**On the biaxial strain in the (100) plane at which BaTiO3 (P4mm) attains a set minimum direct gap**

Sought: the biaxial strain in the (100) plane at which the minimum direct gap of BaTiO3 (P4mm) reaches 2.64 eV, within 0.01 eV. This is answered by calculations with r2SCAN+SOC in the unnamed plane-wave code. Runs are restricted to the settings -1, -0.5, 0, +0.5 and +1 %.

A first run at 0 % gives 2.67 eV.

This lies above the target. For a second point, the run at +0.5 % gives 2.68 eV.

A straight line through the last two runs reaches the target at about -1.50 %. The nearest available setting, -1 %, gives 2.62 eV.

A linear estimate from the last two runs puts the target near -0.50 %. The closest setting available is -0.5 %, which gives 2.64 eV.

This is within the tolerance of the target, and the search ends.